We look for a shear modulus of 31.2 GPa, within 2.0 GPa, among 9 crystals of space group I-42m that contain oxygen. Each candidate gets its own PBEsol calculation in the unnamed plane-wave code. We start from earlier calculations of the formation energy. The table gives it for every candidate.

```
candidate,formation energy (eV/atom)
KNa2AsO4,-1.7535
Ta3NbGa4O16,-2.4133
Cs3NbO8,-1.4767
TaNb3Ga4O16,-2.3556
Mn2AlAgO4,-1.5238
KLi2AsO4,-1.8713
Zn2AlAgO4,-1.6311
Zr3GeO8,-3.0833
Ba6AlGaO10,-2.5116
```

Earlier work on crystals of space group I-42m that contain oxygen links formation energy to shear modulus. A higher formation energy mostly comes with a lower shear modulus. The choice of candidates follows this.

For the first candidate, Cs3NbO8, the shear modulus is 11.6 GPa.

Below target. We move to a lower formation energy and calculate TaNb3Ga4O16, at -2.3556 eV/atom. This gives 49.5 GPa.

A linear estimate from the last two results points to a formation energy of about -1.9312 eV/atom. The closest candidate left is KLi2AsO4, with -1.8713 eV/atom. Its result is 32.6 GPa.

The result matches the target within the tolerance. The search ends with this crystal after three runs.